Finding the biaxial strain in the (0001) plane at which MoSeS (P-6m2) has the wanted mean nearest-neighbour distance

At which biaxial strain in the (0001) plane does MoSeS (P-6m2) reach a mean nearest-neighbour distance of 2.4585 Å, within 0.0007 Å? We settle this with PBE+D3(BJ) calculations done in GPAW. The calculations can be done at -2.4, -1.6, -0.8 and 0 % and at no other settings.

At 0 %, the starting point, the result is 2.4635 Å. Our current value was too high. Physics helps here: stretching a crystal usually moves its atoms apart. That fixes the side of the next setting, -1.6 %, and the run there gave 2.4532 Å. A linear estimate from the two most recent runs gives about -0.78 %. The nearest available setting is -0.8 %, which yields 2.4581 Å. We stop here. At -0.8 % the result is 2.4581 Å, close enough to 2.4585 Å, and three runs were needed.